**Finding the right biaxial strain in the (110) plane for the maximum zone-centre phonon frequency without LO shift of TiAlIrRu (P4mm)**

The question was at which biaxial strain in the (110) plane the maximum zone-centre phonon frequency without LO shift of TiAlIrRu (P4mm) reaches 350 cm⁻¹, to within 2 cm⁻¹. I've tried to answer it with MACE-MPA-0 calculations in MACE. The calculations can only be run at 0, +1.2, +2.4 and +3.6 %.

At 0 %, the starting point, the result was 367 cm⁻¹.

The first run used a setting at one end of the range, and its result was too high. That leaves only the settings on one side, so I tried +1.2 % next, which gave 351 cm⁻¹. That falls within the tolerance, so no further runs were needed.